To find a change in volume per atom of 1.635 % within 0.200 % among 13 zirconium-doped crystals that contain oxygen, we calculated the candidates one at a time with r2SCAN in VASP.

Here is the distance to the site's neighbours for each candidate, taken from earlier calculations.

```
candidate   crystal structure                      defect  mean distance to neighbours (Å)
RuO2                 P4_2/mnm  Zr-doped, cell of 24 atoms                            2.076
Ba2HfTiO6                Amm2  Zr-doped, cell of 40 atoms                            2.090
TiNbO4                   Pmma  Zr-doped, cell of 24 atoms                            2.028
LuScTa2O8                  P2  Zr-doped, cell of 24 atoms                            2.108
TiZn2O4                P4_322  Zr-doped, cell of 28 atoms                            2.093
Na3BiO4                  P2/c  Zr-doped, cell of 32 atoms                            2.119
Ba2TaBiO6                 R-3  Zr-doped, cell of 40 atoms                            2.092
YAlO3                     R32  Zr-doped, cell of 40 atoms                            2.178
ScTaSiGeO8              I-4m2  Zr-doped, cell of 48 atoms                            2.218
TaNbO5                   Immm  Zr-doped, cell of 28 atoms                            2.087
HfTiO4               P2_12_12  Zr-doped, cell of 24 atoms                            2.097
LaTiNO2            I2_12_12_1  Zr-doped, cell of 30 atoms                            2.171
Ta2O5                    Pbam  Zr-doped, cell of 28 atoms                            2.034
```

Earlier results for zirconium-doped crystals that contain oxygen show that those with a larger distance to the site's neighbours mostly have a smaller change in volume per atom. This helps decide which candidate to try next. Starting with Zr-doped TiNbO4, we get 3.041 %. The result is above the target, so the next candidate should have a larger distance to the site's neighbours. Zr-doped RuO2, with 2.076 Å, comes out at 3.077 %. The rule of thumb fails for Zr-doped RuO2, whose result is further from the target. So the distance to the site's neighbours alone isn't enough, and the search continues. Since that is too high, we pick Zr-doped LuScTa2O8, whose distance to the site's neighbours is larger at 2.108 Å. Its result is 1.481 %. This is the crystal the search was after, found after three runs.